This search covers 16 crystals that contain molybdenum. The target is a Debye temperature of 664.16 K, within 10.00 K. We run PET-OMat-S in UPET 0.3.1 for one candidate at a time. The table below lists the known mean atomic mass of each candidate.

\begin{tabular}{lr}
\hline
candidate & mean atomic mass (u) \\
\hline
TaW2Mo2 (C2/m) & 148.11 \\
LiNbMoO6 (R3) & 32.42 \\
Zr2CrMo5N8 (P2/m) & 51.64 \\
Mo3AsP2 (P-62c) & 70.79 \\
Re5Mo3 (P4/mmm) & 152.36 \\
Zr3V2MoSi3 (Amm2) & 61.75 \\
VMoGe4 (P2\_1/m) & 72.90 \\
WMoSb2 (P-6m2) & 130.83 \\
Mo3Si5Ge (Cm) & 55.66 \\
AgMo (P4/mmm) & 101.91 \\
TiMoSi2 (Pmm2) & 50.00 \\
WMo3N4 (P-6m2) & 65.96 \\
WMo3 (P4/mmm) & 117.92 \\
VMoN2 (P-6m2) & 43.73 \\
Mo2SiGe3 (Pm) & 72.98 \\
VNi4Mo (Pmmn) & 63.61 \\
\hline
\end{tabular}

Which candidate comes next? For crystals that contain molybdenum, earlier results help. A higher mean atomic mass there mostly means a lower Debye temperature.

1. The search begins with WMo3, which gives 415.09 K.
2. The result is too low, so we go to a lower mean atomic mass. The next candidate is Zr2CrMo5N8 (mean atomic mass 51.64 u). We get 690.13 K.
3. A straight line through the last two results reaches the target at a mean atomic mass of about 57.90 u. The nearest remaining candidate is Mo3Si5Ge, with 55.66 u. We get 658.04 K.

This matches the target of 664.16 K. The search ends here.